This search aimed to find the share of S replaced by Te that brings the density of In2SeS (R3m) to 5.44 g/cm³, within 0.03 g/cm³. All runs used PBE+D3(BJ) in the unnamed plane-wave code. Runs were only possible at 0, 33.3, 66.7 and 100 %.

The first run, at 33.3 %, gave 5.26 g/cm³.

The value was below the target. Since the direction was not yet known, we tried 100 % next and got 5.62 g/cm³.

The last two runs, joined by a straight line, pointed to about 67 %. The next run was at 66.7 %, the nearest available setting, and gave 5.43 g/cm³.

With that, the target was met and the search was closed.